# Search among crystals that contain hafnium for a given Young's modulus

Of 16 crystals that contain hafnium, one with a Young's modulus of 386.6 GPa, within 10.0 GPa, is sought. Each candidate is calculated in turn with PET-OMat-S in UPET 0.3.1. Values of formation energy from earlier calculations are as follows.

```
candidate             formation energy (eV/atom)
HfTaSi3Ge (Cm)                           −0.3722
Hf4CN2 (I-4m2)                           −1.3716
MgHfSe3 (R-3)                            −1.2369
HfCoNiSi2 (I-4m2)                        −0.7353
Hf2TiNb2N5 (R3m)                         −1.4701
Zr2HfTi4TaSi8 (Cm)                       −0.7675
HfNb2WN2 (P4mm)                          −0.6164
HfCrGa4 (Pmmm)                           −0.0437
HfMo2 (cubic Laves)                      −0.1605
HfV2WSi4 (Pm)                            −0.3712
Zr2HfMoN4 (C2/m)                         −1.4481
HfTi5N6 (P2/m)                           −1.7768
Zr7HfC8 (C2/m)                           −0.9260
ZrHf2CN2 (P3m1)                          −1.5767
Hf2Ti4CN (P-3m1)                         −0.6983
Hf3Ga3Mo2 (P6_3/mcm)                     −0.3929
```

Earlier results for crystals that contain hafnium show that those with a higher formation energy mostly have a lower Young's modulus. This guides the choice among the candidates.

For ZrHf2CN2, the first candidate, the Young's modulus is 372.7 GPa. Too low. Next candidate, lower in formation energy: HfTi5N6 (−1.7768 eV/atom), with 379.4 GPa. This meets the target of 386.6 GPa, so the search ends with this crystal.